Which of 10 crystals that contain zinc has a formation energy of -0.179 eV/atom, within 0.040 eV/atom? This is answered by calculating the formation energy of one candidate at a time, with PBE in CP2K. The table below lists the mean atomic mass of each candidate, which was known before the search began.

| candidate | mean atomic mass (u) |
|---|---|
| Zn4Si3GeN8 (P-4) | 33.15 |
| ZnCdTe2 (R3m) | 108.25 |
| ZnGeO3 (R-3) | 37.20 |
| CaZnAsI (R3m) | 76.82 |
| ZnPb2S3 (P3m1) | 95.99 |
| MgZn3Cd8Pd2Pt2 (Fmm2) | 107.67 |
| Zn2CdO3 (I-4m2) | 48.53 |
| MgZn2 (P6_3/mmc) | 51.69 |
| MgZn2Cd2Te5 (C2/m) | 101.79 |
| ZnGeO2 (P3m1) | 42.50 |

The choice of candidates is guided by earlier results for crystals that contain zinc. In these, a higher mean atomic mass has mostly come with a higher formation energy.

Zn4Si3GeN8 is calculated first, with a result of -0.646 eV/atom.

The last result is too low, so a crystal with a higher mean atomic mass is next: CaZnAsI, whose mean atomic mass is 76.82 u. It gives -0.995 eV/atom.

Against the rule of thumb, the result moved away from the target with CaZnAsI. The mean atomic mass does not account for everything, so the search goes on. To bring the result up, the search picks a crystal with a higher mean atomic mass: MgZn3Cd8Pd2Pt2 (107.67 u). It gives -0.190 eV/atom.

This crystal fits the search, and no further candidates are needed.